This section describes a search: at which biaxial strain in the (0001) plane does the mean nearest-neighbour distance of Al2AsP (P3m1) come to 2.388 Å, within 0.001 Å? The calculations were done with LDA, using CP2K. We can run the calculation at 0, +1.2, +2.4 and +3.6 %, and at no other setting.

We start at 0 % and obtain 2.377 Å.

The result so far is too low, and stretching a crystal usually moves its atoms apart. On that basis the search continues with +1.2 %, which returns 2.388 Å. Since this is within the tolerance, we stop here.